Among 10 crystals that contain arsenic, a crystal with an effective electron mass of 0.319 mₑ ± 0.010 mₑ is sought. Candidates are calculated one after another using GPAW at the GLLB-SC level. All structures were relaxed beforehand with PBEsol, and these geometries were kept for the present calculations.

The following values of minimum direct gap were taken from earlier calculations on the candidates.

| candidate | structure | minimum direct gap (eV) |
|---|---|---|
| Ga3As2P | Pmm2 | 1.6 |
| BAs | zinc blende | 3.9 |
| CdSiAs2 | I-42d | 1.3 |
| Ga2AsP | Cm | 1.6 |
| Ga5As3P2 | Cm | 1.7 |
| Ga5SbAs2P2 | Cm | 1.1 |
| Zn2Sn2AsP3 | C2 | 1.3 |
| Ba4As2O | I4/mmm | 1.9 |
| Al3InAs4 | Pm | 2.2 |
| AlGaAsP | P3m1 | 2.1 |

Among crystals that contain arsenic, a larger minimum direct gap has mostly been found together with a larger effective electron mass in earlier results, and the search is guided accordingly. Starting with CdSiAs2, a value of 0.073 mₑ was obtained. To bring the value up, the next pick had a larger minimum direct gap. It was Al3InAs4, whose minimum direct gap was 2.2 eV, and the result was 0.321 mₑ. With this result inside the tolerance, the search among the crystals was concluded after two runs.